We search for the share of Sb replaced by As that brings the density of AlGa5Sb6 (C222) to 4.882 g/cm³, allowing 0.010 g/cm³, using PBE in VASP 6.6.1. Runs are possible only at 0, 33.3, 66.7, 83.3 and 100 %, so the answer is limited to these settings.

At 66.7 %, the first result is 4.949 g/cm³. Too high, but a single run does not tell us the direction. At 33.3 % the result is 5.041 g/cm³.

A linear estimate from the last two runs puts the target near 91 %. We run at 83.3 %, the closest available setting, and obtain 4.887 g/cm³. That meets the target of 4.882 g/cm³ within the tolerance. The search ends after three runs.